Search over strain along [010] under uniaxial stress for a target Fermi velocity of CaSi (Cmcm)

This search looks for the strain along [010] under uniaxial stress that gives CaSi (Cmcm) a Fermi velocity of 3.71 ×10⁵ m/s ± 0.01 ×10⁵ m/s. The runs are made with PBE in Quantum ESPRESSO 7.5. Runs are possible only at -3, -2, -1 and 0 %.

The search begins at -2 %, which gives 3.52 ×10⁵ m/s. This is too low. One run does not show which way to go, so a second run follows at 0 %. It gives 3.71 ×10⁵ m/s. This lies within the tolerance. The search ends after two runs.